To find a crystal among 15 crystals that contain aluminium whose minimum direct gap equals 4.766 eV within 0.100 eV, we calculated the minimum direct gap candidate by candidate using PBE in Quantum ESPRESSO.

Values of the volume per atom for all candidates are available from earlier calculations and are listed below.

```
candidate	structure	volume per atom (Å³)
AlInO3	R3c	10.52
Ga3AlN4	Pm	11.48
LiTi2AlO6	Pmm2	13.40
Al2GaInP4	Cm	22.12
GaAl3N4	Pm	10.94
AlGa2P2N	Imm2	17.16
Al3GaO6	R-3	9.06
AlIn4P5	R3m	25.28
AlSbO4	P3_221	16.37
Al5AsP4	Imm2	21.37
MgAl2Se4	spinel	22.79
LuYAl2O6	I-42m	10.08
Sr2TaAlO6	P4/mmm	12.37
Al3GaAs2P2	Pmm2	22.18
Sc2AlN3	I4/mmm	10.64
```

The choice of candidates was guided by earlier results for crystals that contain aluminium, in which a larger volume per atom mostly goes together with a smaller minimum direct gap.

We began with Al2GaInP4, for which the calculation yields 1.558 eV. This is below the target, so we turned to a crystal with a smaller volume per atom, namely Al3GaO6 (9.06 Å³), which gives 4.731 eV. This candidate is accordingly the crystal in question, which brought the search to an end.